### Density of WMo2TeO12 (I4mm) as a function of biaxial strain in the (001) plane

The target is a density of 4.914 g/cm³ for WMo2TeO12 (I4mm), to within 0.020 g/cm³. The setting varied is biaxial strain in the (001) plane, and each run uses SevenNet-l3i5 in SevenNet. Calculations are available only at the following settings: 0, +1, +2 and +3 %.

At +3 %, the starting point, the result is 4.771 g/cm³. Given that stretching a crystal usually lowers its density, and that the present result is too low, the search continues with +1 %. The value there is 4.947 g/cm³. Since the results at +1 % and +3 % lie on either side of the target, +2 % is tried next, giving 4.859 g/cm³. No setting meets the target. Neighbouring settings +1 % and +2 % give results on either side of 4.914 g/cm³, both outside the tolerance. Of the two, +1 % comes closest with 4.947 g/cm³, and a linear interpolation places the target at about +1.4 %.